We want to find the biaxial strain in the (0001) plane at which the band gap of In3BiO6 (R3) reaches 1.62 eV, within 0.01 eV. We answer this with calculations using LDA in SIESTA 5.4.2. The runs are limited to -1, 0, +1 and +2 %.

At 0 %, the first run gives 1.71 eV.

That is too high. To find out which way to go, we make a second run at +2 %. The result is 1.62 eV.

This is within the tolerance of the target, so the search ends.